We look for a crystal among 16 crystals that contain zirconium with a formation energy of -1.48 eV/atom. A result within 0.10 eV/atom counts. Each candidate is calculated on its own with PBE in Quantum ESPRESSO.

For each candidate, the mean atomic mass is known in advance. The values are listed here.

```json
[
  {"candidate": "ZrHf", "structure": "WC type", "mean atomic mass (u)": 134.9},
  {"candidate": "ZrTaSi2", "structure": "Pmc2_1", "mean atomic mass (u)": 82.1},
  {"candidate": "LiZrCuS3", "structure": "Cmcm", "mean atomic mass (u)": 43.0},
  {"candidate": "ZrHfNi6", "structure": "P-6m2", "mean atomic mass (u)": 77.7},
  {"candidate": "SrCa2Zr3O9", "structure": "P4/mmm", "mean atomic mass (u)": 39.0},
  {"candidate": "SrCaZrTiO6", "structure": "P4_2/m", "mean atomic mass (u)": 36.3},
  {"candidate": "ZrSi3O8", "structure": "P3m1", "mean atomic mass (u)": 25.3},
  {"candidate": "ZrHfN2", "structure": "C2/m", "mean atomic mass (u)": 74.4},
  {"candidate": "ZrTaSi", "structure": "Ima2", "mean atomic mass (u)": 100.1},
  {"candidate": "Zr2Ag", "structure": "Cmmm", "mean atomic mass (u)": 96.8},
  {"candidate": "ZrHfWMo3", "structure": "R3m", "mean atomic mass (u)": 123.6},
  {"candidate": "ZrNb2N3", "structure": "P-3m1", "mean atomic mass (u)": 53.2},
  {"candidate": "Zr3HfN4", "structure": "P4/mmm", "mean atomic mass (u)": 63.5},
  {"candidate": "Ca2ZrTiO6", "structure": "I4/m", "mean atomic mass (u)": 31.5},
  {"candidate": "Zr2HfCN2", "structure": "I4/mmm", "mean atomic mass (u)": 66.8},
  {"candidate": "ZrHfRe2Si2", "structure": "Pm", "mean atomic mass (u)": 116.4}
]
```

Among crystals that contain zirconium, a higher mean atomic mass mostly goes with a higher formation energy. This is known from earlier results. It guided my choice.

The search begins with SrCa2Zr3O9. Its formation energy is -3.13 eV/atom.

The value is too low, so the next crystal needs a higher mean atomic mass. We try ZrTaSi2 (82.1 u) and get -0.66 eV/atom.

A straight line through the last two results puts the target at a mean atomic mass of about 67.8 u. Of the crystals left, Zr2HfCN2 comes closest, at 66.8 u. It gives -1.52 eV/atom.

It meets the target within the tolerance. The search needed three runs to find this crystal.